Which of these 10 crystals that contain aluminium reaches a band gap of 4.362 eV (within 0.200 eV)? We check one candidate after another with LAK calculations in VASP.

From previous calculations, we already know the mean nearest-neighbour distance of every candidate. They are listed below.

| candidate | structure | mean nearest-neighbour distance (Å) |
|---|---|---|
| AlGaCdSe4 | I-4 | 2.46 |
| LiAlS2 | R3m | 2.23 |
| Al4RuOs3 | Im-3m | 2.61 |
| AlW3 | Fm-3m | 2.74 |
| Al2SbAs | P-4m2 | 2.57 |
| ScAl3N4 | Cm | 1.91 |
| Al2O3 | R3m | 1.87 |
| Al2In3P5 | I-4m2 | 2.49 |
| Sc3AlC | Pm-3m | 2.45 |
| Sr2AlSbO6 | Fm-3m | 2.10 |

Among crystals that contain aluminium, a larger mean nearest-neighbour distance has mostly gone together with a smaller band gap in earlier results, which helps guide the choice here.

First up is Al4RuOs3, with a band gap of 0.000 eV.

The result is below the target, so we move to a smaller mean nearest-neighbour distance and try ScAl3N4, at 1.91 Å. It gives 4.240 eV.

This crystal meets the target of 4.362 eV within the tolerance, and the search ends.